At which biaxial strain in the (10-10) plane does the density of Ni4Si3Ge (R3) come to 6.662 g/cm³, within 0.020 g/cm³? This was determined from PET-OMat-S calculations performed in UPET. Runs are available at -3, -1.5, 0, +1.5 and +3 % and at no other settings.

The first calculation, at 0 %, gave 6.848 g/cm³. The value obtained so far was too high. Since stretching a crystal usually lowers its density, the next run used +1.5 %, which gave 6.753 g/cm³.

A straight line through the last two points reaches the target at about +2.9 %. The nearest available setting is +3 %, which gave 6.652 g/cm³. With this value inside the tolerance, the search was concluded.